I ask at which share of Pd replaced by Rh the longitudinal speed of sound of Pd8Mo (I4/mmm) reaches 4.898 km/s, within 0.070 km/s, and answer this with MACE-MPA-0 calculations in MACE. The settings available to me were 12.5, 62.5, 87.5 and 100 %, and I have no results in between.

The initial run at 62.5 % gives a value of 5.546 km/s. The value lies above the target. With only one point I cannot tell the direction, so I try 12.5 % next and obtain 4.896 km/s. This is close enough to 4.898 km/s to meet the tolerance, and I stopped there. I estimate by interpolation between the runs that 4.898 km/s exactly is reached at about 12.7 %.